Runs with r2SCAN in GPAW are used to find the pressure that brings the minimum direct gap of FeSe2 (Pnnm) to 1.370 eV, within 0.004 eV. Calculations are available only at 0, 2, 4 and 6 GPa.

The first run, at 0 GPa, gives 1.286 eV. Too low at the end of the range: the first run leaves only one side to search. Running 4 GPa next gives 1.343 eV. A straight line through the last two runs reaches the target at about 5.9 GPa. The nearest available setting, 6 GPa, gives 1.371 eV. The result is within the tolerance, and no further run is needed.

The table below lists all runs in the order in which they were made.

| pressure (GPa) | minimum direct gap (eV) |
|---|---|
| 0 | 1.286 |
| 4 | 1.343 |
| 6 | 1.371 |